**A crystal with the wanted refractive index among crystals that contain silicon**

Target: a refractive index of 2.04, within 0.03, for one of 12 crystals that contain silicon. Calculations are done one at a time with PBEsol in VASP 6.6.1. The table below gives the band gap of the candidates as found in earlier calculations.

| candidate | structure | band gap (eV) |
|---|---|---|
| ZrSiO4 | I4_1/a | 4.29 |
| Y2Si2O7 | C2/m | 4.82 |
| Si2As2O | Cmc2_1 | 0.99 |
| ZnAg2SiS4 | I-4 | 1.58 |
| Mg2SiO4 | spinel | 4.93 |
| Si3SnO8 | P-4 | 3.87 |
| SiO2 | Pa-3 | 4.35 |
| SiGe3O8 | Immm | 2.26 |
| HfSiSn2O8 | Cmm2 | 1.98 |
| Mg2SiGeO6 | C2/m | 3.62 |
| SnSiO4 | I4_1/amd | 2.24 |
| Si3N4 | Fd-3m | 3.28 |

Among crystals that contain silicon, a larger band gap mostly goes with a lower refractive index, according to earlier results. The choice follows this.

Beginning with Mg2SiO4 gives 1.75. The result is below target. Next comes Si3SnO8, whose band gap is smaller at 3.87 eV, and it gives 1.56. The rule of thumb fails for Si3SnO8: its result lies further off. The band gap is only a rough guide. To bring the value up, SiGe3O8 is chosen (band gap 2.26 eV, smaller). Result: 2.03. Match found. The search ends with this crystal.